The task is to find the strain along [010] under uniaxial stress that brings the volume per atom of WSnS4 (Imma) to 22.38 Å³, within 0.01 Å³, with PBEsol calculations in the unnamed code. Calculations are available only at -0.5, 0, +0.5 and +1 %.

At 0 %, the first run yields 22.32 Å³. It is known that stretching a crystal usually gives it more volume. As the current value is too low, the next run uses +1 % and gives 22.45 Å³. A linear estimate from the last two runs puts the target near +0.46 %. The closest setting available is +0.5 %, which gives 22.38 Å³. This is close enough to the target, and three runs suffice.

The table below summarizes every run, arranged in the sequence in which it was performed.

| strain (%) | volume per atom (Å³) |
|---|---|
| 0 | 22.32 |
| 1 | 22.45 |
| 0.5 | 22.38 |